Calculations with PBEsol in the unnamed plane-wave code were used to locate the share of Ga replaced by In at which the band gap of GaN (wurtzite) came to 0.51 eV, within 0.09 eV. Only the settings 0, 12.5, 50 and 100 % were available for the calculations.

A first calculation was performed at 0 % and yielded 1.87 eV. With the first result too high at an end of the available range, all remaining candidates lay on a single side. 50 % was tried next and gave 0.48 eV. The result was accordingly accepted as matching the target of 0.51 eV, and the search was stopped. Exactly 0.51 eV would be reached at about 48.9 %, as estimated by interpolation between the runs.